The aim here is to find the shear strain between [1-100] and [11-20] that gives Al3GaO6 (R3) a minimum direct gap of 5.279 eV within 0.010 eV. All calculations were done with r2SCAN in the unnamed plane-wave code. Prior to these calculations, the crystal structures were relaxed with PBE. Only 0, +2.25, +4.5 and +6.75 % can be used as settings.

A first run at 0 % results in 5.414 eV. First run: an extreme setting, and the value is too high. There is nothing further out in that direction, so the search moves the other way. +2.25 % gives 5.356 eV. A linear estimate from the last two points gives about +5.2 %, so I chose the nearest available setting, +4.5 %. This yields 5.285 eV. The value is within the tolerance, so the search was complete after three runs.

The following table gives the complete sequence of runs described above.

```
strain (%)  minimum direct gap (eV)
0                             5.414
2.25                          5.356
4.5                           5.285
```